This search looks among 10 films with (11-20) faces for an electron affinity of 4.2 eV, within 0.1 eV, calculating one candidate at a time with SCAN in GPAW 26.7.0. All calculations start from structures relaxed with r2SCAN.

Each candidate's band gap, known from earlier calculations, is given in the following table.

\begin{tabular}{lrrr}
\hline
candidate & crystal structure & film & band gap (eV) \\
\hline
CdHgTeS(11-20) & P3m1 & 4.4 Å & 2.024 \\
Si5Sn(11-20) & P3m1 & 7.9 Å, H-capped & 1.422 \\
AlGeP(11-20) & P3m1 & 9.8 Å & 0.548 \\
Cd2PCl(11-20) & P3m1 & 6.4 Å & 1.417 \\
Al2GaAsP2(11-20) & P3m1 & 3.9 Å & 2.381 \\
HgCdTe2(11-20) & P3m1 & 11.5 Å & 1.060 \\
Al3AsPN(11-20) & P3m1 & 7.3 Å & 1.688 \\
AlGaBAs3(11-20) & P3m1 & 9.6 Å & 0.854 \\
Al2GaAs3(11-20) & P3m1 & 10.1 Å & 1.078 \\
GeC5(11-20) & P3m1 & 8.3 Å & 0.637 \\
\hline
\end{tabular}

For films with (11-20) faces, earlier results indicate that the electron affinity is mostly smaller where the band gap is larger, which informs the choice of candidate. The first candidate is Al2GaAsP2(11-20), with an electron affinity of 3.7 eV. Al3AsPN(11-20) follows, as its band gap of 1.688 eV is smaller and the last result was too low. The result is 3.8 eV. Too low. Next comes HgCdTe2(11-20), whose band gap is smaller at 1.060 eV, and it gives 4.3 eV. Here the result falls within the tolerance, identifying this crystal as the one looked for.